The task here is to pick out, from 11 crystals of three elements, one with a minimum direct gap of 2.10 eV to within 0.20 eV. The minimum direct gap is calculated one crystal after another, using LDA in CP2K 2026.2. All structures come from an earlier relaxation with PBEsol. The candidates, with their mean atomic mass, which is known already:

| candidate | structure | mean atomic mass (u) |
|---|---|---|
| Cs4P2S5 | Cm | 68.54 |
| LaB3O6 | C2/c | 26.73 |
| CaMoO4 | I4_1/a | 33.34 |
| Pb7Te2S5 | C2/m | 133.28 |
| Y3ScO6 | P-3m1 | 40.77 |
| ScAgSe2 | P-3m1 | 77.69 |
| ScAlO3 | Pnma | 23.99 |
| ZrTi3O8 | C222 | 30.23 |
| Rb3As5O9 | P31m | 45.59 |
| GaPO4 | C222_1 | 27.45 |
| CaCO3 | R-3c | 20.02 |

Earlier results for crystals of three elements show that those with a higher mean atomic mass mostly have a smaller minimum direct gap. That guides which candidate to try.

I started with CaCO3, which gives a minimum direct gap of 5.06 eV. That's too high, so next is a crystal with a higher mean atomic mass: ScAgSe2, at 77.69 u. It gives 0.91 eV. A straight line through the last two results puts the target at a mean atomic mass of about 61.15 u. Among the remaining candidates, Cs4P2S5 comes nearest, at 68.54 u. It gives 2.08 eV. That is the one. Finished after three runs.